Search over pressure for ZrWO5 (I4mm): the change in volume per atom should come to -26.1 % within 1.0 %. Calculations: PBEsol, VASP 6.6.1. The available settings are 5, 10, 15 and 20 GPa, and no runs can be made at other values.

Starting at 10 GPa, the result is -10.4 %. The value is above the target, and the direction is not yet known. Second run at 20 GPa gives -30.3 %. Runs at 10 GPa and 20 GPa enclose the target. The run at 15 GPa in between gives -25.8 %. This meets the target within the tolerance, and no further runs are needed.